A target Debye temperature among crystals of space group I4/mmm

We look for a Debye temperature of 337 K, within 10 K, among 10 crystals of space group I4/mmm. One crystal is calculated at a time. The method is MACE-MPA-0, and the program is MACE 0.3.16.

The table below lists the mean nearest-neighbour distance of each candidate. These values come from earlier calculations.

\begin{tabular}{lr}
\hline
candidate & mean nearest-neighbour distance (Å) \\
\hline
Pb3Te2S & 3.09 \\
La4InTe3 & 3.25 \\
Sn3Te2S & 3.00 \\
Fe2Pd & 2.61 \\
Y2InTl5 & 3.36 \\
Fe3Ni4Pt & 2.56 \\
Ge3Te2S & 2.80 \\
Co2Cu & 2.46 \\
Zr2HfN3 & 2.26 \\
Na5In3O4 & 2.27 \\
\hline
\end{tabular}

Among crystals of space group I4/mmm, a larger mean nearest-neighbour distance usually goes with a lower Debye temperature. The search uses this to pick the next candidate.

The first crystal tried is Ge3Te2S, with a Debye temperature of 262 K. The value falls short of the target. The search moves to a smaller mean nearest-neighbour distance. Fe3Ni4Pt has 2.56 Å and gives 444 K. The linear estimate for the mean nearest-neighbour distance is about 2.70 Å. Of the remaining crystals, Fe2Pd is closest, at 2.61 Å. The value is 334 K. This crystal meets the target. No further candidates were checked.